Goal: among 9 crystals of space group C2/m, one with a density of 8.101 g/cm³, within 0.300 g/cm³. I run PBE in SIESTA on the candidates one after the other. For each candidate I already have the mean atomic mass:

```
candidate	mean atomic mass (u)
NaLiCO3	15.0
ZrTiCo4Si4	48.7
Y2Sc5N7	35.8
W3MoSi8	72.7
Sb4PClO4	61.7
In2Ni3Bi2	117.7
Li2CO3	12.3
TiAl4	31.2
AlCo2CuO4	34.0
```

From what I have seen before for crystals of space group C2/m, the mean atomic mass and the density tend to rise together. I pick candidates on that basis. Starting with In2Ni3Bi2, I get a density of 9.605 g/cm³. That is too high, so next is a crystal with a lower mean atomic mass: W3MoSi8, at 72.7 u. It gives 8.793 g/cm³. The linear estimate from the last two results is a mean atomic mass of about 34.4 u. The closest remaining candidate is AlCo2CuO4, at 34.0 u, which gives 5.491 g/cm³. By a straight line through the last two points, the target lies at a mean atomic mass of about 64.6 u. Of the candidates left, Sb4PClO4 is closest with 61.7 u. It gives 5.644 g/cm³. I am closing this search without a match. Going by the results so far and the rule I used to pick candidates, the crystal I want should have a mean atomic mass between 61.7 u and 72.7 u, but none of the untried candidates falls in that range. The closest I got, after four runs, was 8.793 g/cm³, for W3MoSi8.